The question here is at which strain along [11-20] under uniaxial stress the mean nearest-neighbour distance of ZrB2 (P6/mmm) reaches 2.0631 Å, within 0.0008 Å. We answer it with PBE calculations in CP2K 2026.2. Only the settings 0, +1.2, +2.4 and +3.6 % can be computed, and the search is restricted to these values.

A first run at 0 % yields 2.0726 Å. Because the first run already sat at the end of the range and came out too high, every remaining setting lies on one side of it. We therefore continued with +1.2 % and obtained 2.0689 Å.

The last two points, joined by a straight line, suggest about +3.1 %. We take the nearest available setting, +3.6 %, which gives 2.0609 Å. A straight line through the last two runs reaches the target at about +2.9 %. The nearest available setting is +2.4 %, which gives 2.0650 Å. No setting reaches the target of 2.0631 Å within the tolerance. The neighbouring settings +2.4 % and +3.6 % give results on either side of it, but neither is close enough. The closest is +2.4 %, with 2.0650 Å. A straight line between the two results reaches the target at about +3.0 %.